### Selecting from zinc-doped crystals by substitution energy

The task is to find, among 10 zinc-doped crystals, one whose substitution energy is 1.00 eV within 0.07 eV. Calculations use LDA in the unnamed code, one crystal at a time.

Earlier calculations give the following change in volume per atom for the candidates.

```
candidate    crystal structure                                                              defect  change in volume (%)
GaInAs2                   P3m1                                          Zn-doped, cell of 32 atoms                 −2.09
Ti2Ga                 P6_3/mmc                                          Zn-doped, cell of 36 atoms                 −0.03
Al2GaP3                   P3m1                                          Zn-doped, cell of 24 atoms                 −0.32
ScAlGaInO6                  R3                                          Zn-doped, cell of 40 atoms                  1.21
Mg2TaPt3                P4/mmm                                          Zn-doped, cell of 24 atoms                 −0.85
Al2Ga4PN5                 P3m1                                          Zn-doped, cell of 48 atoms                  0.03
NiPtSi2                 Pmn2_1                                          Zn-doped, cell of 32 atoms                  1.58
La2Mn3AuSi4              P-4m2                                          Zn-doped, cell of 30 atoms                  0.24
TiTaAl2                   C2/m                                          Zn-doped, cell of 36 atoms                 −0.32
Sc2InN3                  P-3m1  Zn-doped, +3% biaxial strain in the (0001) plane, cell of 24 atoms                 −1.27
```

The choice is guided by earlier results for zinc-doped crystals: where the change in volume per atom is larger, the substitution energy is mostly higher as well. The search starts with Zn-doped TiTaAl2, which gives 0.45 eV. Too low, so next is Zn-doped Al2Ga4PN5, with its larger change in volume per atom (0.03 %). It comes out at 1.96 eV. Too high, so next is Zn-doped Ti2Ga, with its smaller change in volume per atom (−0.03 %). It comes out at 0.99 eV. The match to 1.00 eV identifies this crystal as the one sought. Three runs were made in all.